Minimum direct gap of SiO2 (C222_1) as a function of biaxial strain in the (001) plane

Target: a minimum direct gap of 5.595 eV (tolerance 0.006 eV) for SiO2 (C222_1), adjusted through the biaxial strain in the (001) plane. Method: PBEsol, VASP 6.6.1. Within this data set, the setting takes the values -2, -1, 0, +1 and +2 % only.

Starting at -1 %, the calculation gives 5.627 eV.

As the value is above the target and its dependence on the setting is not yet known, a further run was made at 0 %, yielding 5.598 eV. The deviation from the target of 5.595 eV is within the tolerance, and the search ends after two runs.